For Rb6BiAs (P4/mmm), the pressure giving a lattice parameter c of 8.2036 Å, within 0.0400 Å, is located through PBE+D3 calculations in CP2K. Calculations can be set up at 0, 1.5, 3, 4.5 and 6 GPa and at no other settings.

At 1.5 GPa, the result is 8.5474 Å. Pressure usually shortens the lattice parameters. As the value is too high, 3 GPa is the next setting to try. It gives 8.3412 Å. From a straight line through the last two points, the target lies near 4.0 GPa. At 4.5 GPa, the nearest setting, the result is 8.1866 Å. This is close enough to 8.2036 Å. The search is complete.